MgZn2O3 (Cm): setting the density by way of the biaxial strain in the (001) plane

Using PET-OMAD-S in UPET, we look for the biaxial strain in the (001) plane that brings the density of MgZn2O3 (Cm) to 4.69 g/cm³, within 0.01 g/cm³. What we have to work with is a fixed set of settings, namely -1.5, -0.75, 0, +0.75 and +1.5 %.

Our opening run at +0.75 % yields 4.72 g/cm³. The value so far is too high, and since stretching a crystal usually lowers its density, the next setting to try is +1.5 %, which gives 4.69 g/cm³. That is within the tolerance of the target, so the search stops here.